Finding the biaxial strain in the (100) plane that gives Ge3Sn (P-4m2) the volume per atom we want

For Ge3Sn (P-4m2), we look for the biaxial strain in the (100) plane that brings the volume per atom to 26.324 Å³, within 0.050 Å³. Each run uses GFN1-xTB in tblite 0.8.0. The settings we can actually compute are -2, -1, 0, +1 and +2 %, and that is the full list.

Running first at 0 %, we get 26.073 Å³. Right now we are too low. Here the physics helps: stretching a crystal usually gives it more volume. That points us to +1 %, which gives 26.346 Å³.

Close enough: the result sits within the tolerance, so the search ends here. An interpolation between the runs gives about +0.92 % for exactly 26.324 Å³.